### Finding the thickness of a film with (11-20) faces at which AlInSbP (R3m) reaches a chosen mean nearest-neighbour distance

Calculations with SevenNet-l3i5 in SevenNet are used to find out which thickness of a film with (11-20) faces brings the mean nearest-neighbour distance of AlInSbP (R3m) to 2.4688 Å, to within 0.0010 Å. It should be kept in mind that runs are possible only at 4.3, 6.5, 8.6 and 10.8 Å.

At 6.5 Å, the first calculation gives 2.4878 Å. Because the result is too high and the direction is not yet known, a second run is made at 8.6 Å. This gives 2.4896 Å. Because the last step was in the wrong direction, 4.3 Å, on the opposite side, is tried next. It gives 2.4683 Å. With this value inside the tolerance, the search is finished.